## Picking out one of the crystals of two elements by its minimum direct gap

Here 13 crystals of two elements are screened for a minimum direct gap of 1.13 eV, with a tolerance of 0.20 eV, by calculating one candidate after the other with G0W0@PBE in VASP. Before these calculations, all structures had been relaxed with rev-vdW-DF2.

The mean atomic mass, known beforehand for all candidates, is given in the table below.

```
candidate,structure,mean atomic mass (u)
BN,R3m,12
SnC,P-6m2,65
ZnO,zinc blende,41
CrSe2,P6_3/mmc,70
WSe2,P6_3/mmc,114
WTe2,P6_3/mmc,146
SiSe2,Ibam,62
SiC,zinc blende,20
AlN,P6_3/mmc,20
HfSe2,CdI2 type,112
LiI,I4/mmm,67
MoO3,Cmcm,36
GeSe,R3m,76
```

Among crystals of two elements, earlier results indicate that a higher mean atomic mass usually goes with a smaller minimum direct gap. That trend is used to guide the search.

First up is HfSe2, with a result of 2.22 eV.

Being too high, this calls for a candidate with a mean atomic mass that is higher. WTe2, at 146 u, gives 1.32 eV.

Since this meets the target value 1.13 eV, the search is finished.